This search looks for the biaxial strain in the (0001) plane at which the transverse speed of sound of NaInSe2 (R-3m) equals 2.04 km/s, to within 0.01 km/s. All runs are done with PBEsol in Quantum ESPRESSO 7.5. The search is limited to the settings 0, +1.2, +2.4 and +3.6 %, since runs are possible there and nowhere else.

The first setting is 0 %, and it gives 2.21 km/s. An end setting was tried first, and the value it gave lies above the target. The remaining candidates are therefore all on one side. +2.4 % is next and yields 2.12 km/s. A straight line through the last two points crosses the target at about +4.5 %. Of the available settings, +3.6 % is nearest. It gives 2.05 km/s. This is within the tolerance. The search is complete.

The table below lists every run described above, in the order in which it was made.

```
strain (%)	transverse speed of sound (km/s)
0	2.21
2.4	2.12
3.6	2.05
```